Among 15 crystals of space group Pm that contain nitrogen, one with a minimum direct gap of 1.474 eV within 0.100 eV is the goal. We compute the minimum direct gap candidate by candidate with PBEsol in VASP.

Previous calculations fix the formation energy of every candidate. The table below gathers these results.

```
candidate    formation energy (eV/atom)
Sc2Ga3InN6                      -0.7069
ScAl3B4N8                       -1.0900
ZrSi5N8                         -1.1770
Al5B3N8                         -1.1743
HfSi4GeN8                       -1.0413
ScInN2                          -0.9417
Al3As3N8                        -0.3387
Y2GaAsN4                        -0.7770
Sc3Ga3In2N8                     -0.8424
AlIn2AsN4                       -0.1284
La8Se3S3N4                      -1.9306
GaAl3N4                         -1.2926
YSc2AlN4                        -1.6594
Al2GaBN4                        -1.0518
ScAl3Ga4N8                      -1.0620
```

Earlier results for crystals of space group Pm that contain nitrogen show that those with a higher formation energy mostly have a smaller minimum direct gap, and this guides the choice of the next candidate.

First in line is HfSi4GeN8, with a calculated minimum direct gap of 2.847 eV. The value lies above the target, and Al3As3N8, with a higher formation energy of -0.3387 eV/atom, comes next. The calculation yields 1.074 eV. A straight line through the last two results puts the target at a formation energy of about -0.4972 eV/atom. Of the candidates left, Sc2Ga3InN6 comes nearest with -0.7069 eV/atom, and it gives 0.967 eV. The result for Sc2Ga3InN6 moves away from the target, against the rule of thumb, so the formation energy is not all that matters. The search goes on. To raise the result, the next candidate is ScInN2, whose formation energy of -0.9417 eV/atom is lower. It gives 1.543 eV. The search therefore ends with this crystal, after four runs.